### Matching a target minimum direct gap within crystals of space group P-4m2

Among 11 crystals of space group P-4m2, I want one whose minimum direct gap is 2.859 eV, within 0.080 eV. I run BLYP in SIESTA, one candidate after another. The structures were relaxed beforehand with PBEsol. Known mean atomic mass for all candidates:

```
candidate  mean atomic mass (u)
Zr3HfO8                      48
GaAlSb2                      85
TaAlO4                       45
ScTaO4                       48
HfGeO4                       53
GaAlP2                       40
GaAlN2                       31
HfSnO4                       60
HfTiO4                       48
LaTaO4                       64
YTaO4                        56
```

For crystals of space group P-4m2, I know from earlier results that the minimum direct gap is mostly smaller when the mean atomic mass is higher. I pick candidates accordingly.

I start with HfSnO4. Its minimum direct gap comes out at 2.013 eV.

Too low a result was obtained, and the next candidate, Zr3HfO8, was picked for its lower mean atomic mass of 48 u. Its result is 4.128 eV.

The last two results, joined by a straight line, point to a mean atomic mass of about 55 u. I pick YTaO4, at 56 u, and get 2.784 eV.

This crystal meets the target. Done after three runs.